Finding the biaxial strain in the (0001) plane that gives Na3LiS4 (P3m1) a target in-plane stress

The target is an in-plane stress of −1.15 GPa for Na3LiS4 (P3m1), within 0.20 GPa. We calculate with PBEsol in VASP to locate the biaxial strain in the (0001) plane that gives it. Runs are available at -2, -1, +1 and +2 % and at no other setting.

The first run, at −2 %, gives −1.73 GPa. It is known that more stretching needs more tensile stress. As the present result is too low, the search continues with −1 % and finds −0.83 GPa. Between −2 % and −1 %, two adjacent settings, the result passes through −1.15 GPa. Neither setting comes within the tolerance, and the search ends here. −1 % lies closest with −0.83 GPa. A straight line through both results meets the target at about −1.4 %.